**Search for the pressure that gives TaNbO5 (I4mm) the wanted density**

Using Quantum ESPRESSO 7.5 with PBEsol, a series of runs for TaNbO5 (I4mm) was made to locate the pressure that gives a density of 4.637 g/cm³ to within 0.010 g/cm³. At 0, 2, 4, 6 and 8 GPa, and at no other setting, runs could be performed.

The first run, at 0 GPa, gives 4.462 g/cm³.

Because pressure raises the density, a result that is too low points to 2 GPa as the next setting. That run gives 4.522 g/cm³.

The linear estimate based on the last two runs is about 5.8 GPa. Running at the nearest available setting, 6 GPa, yields 4.641 g/cm³.

Since this is within the tolerance, no further runs are needed, and the search is complete after three runs.